## Finding the pressure that gives In4Se2SI (Cm) a target density of states near the Fermi level

The target here is a density of states near the Fermi level of 0.468 states/eV per atom for In4Se2SI (Cm), accepted within 0.003 states/eV per atom. Runs at different values of the pressure are calculated with PBEsol in GPAW until one meets it. The crystal structures used here were relaxed beforehand with rev-vdW-DF2. Runs are available only at the following settings: 0, 1, 2 and 4 GPa.

A first run is made at 1 GPa. It gives 0.458 states/eV per atom. The value so far is too low, but one run gives no direction. A second run at 0 GPa gives 0.474 states/eV per atom. The target of 0.468 states/eV per atom lies between the results for 0 GPa and 1 GPa, which are neighbouring settings, but neither result is within the tolerance. The closest is 0 GPa, with 0.474 states/eV per atom. A straight line between the two results reaches the target at about 0.4 GPa.